The aim was to find the strain along [001] under uniaxial stress at which the density of Ti3CrCN3 (Cm) came to 5.54 g/cm³, within 0.01 g/cm³. The runs used r2SCAN in the unnamed plane-wave code. Only a fixed set of settings was available for the simulations: -3, -2, -1 and 0 %.

The first run, at 0 %, gave 5.48 g/cm³.

With the current value too low, the search drew on a basic fact: stretching a crystal usually lowers its density. Following it, the next run was made at -2 % and gave 5.54 g/cm³.

This result fell within the tolerance, so no further runs were needed. In all, the search took two runs.